For TaNbC2 (P-6m2), we look for the pressure that brings the Fermi velocity to 6.25 ×10⁵ m/s, within 0.03 ×10⁵ m/s. Each run uses PBE in CP2K. Here the calculations cover 0, 5, 10 and 20 GPa and no other settings.

We begin with 0 GPa, which gives 6.00 ×10⁵ m/s.

Starting at an end of the range, we get a value that is too low. That leaves one direction to search in. 10 GPa comes next and gives 6.17 ×10⁵ m/s.

The value moves toward the target without reaching it. We step further to 20 GPa and get 6.31 ×10⁵ m/s.

Here the search runs out of settings. 6.25 ×10⁵ m/s sits between what 10 GPa and 20 GPa give, and those two are neighbours, but each falls outside the tolerance. The best we have is 20 GPa at 6.31 ×10⁵ m/s. A straight line between their results crosses 6.25 ×10⁵ m/s near 15.7 GPa.

Here are all the runs we just went through, in the order we made them.

| pressure (GPa) | mean Fermi velocity (×10⁵ m/s) |
|---|---|
| 0 | 6.00 |
| 10 | 6.17 |
| 20 | 6.31 |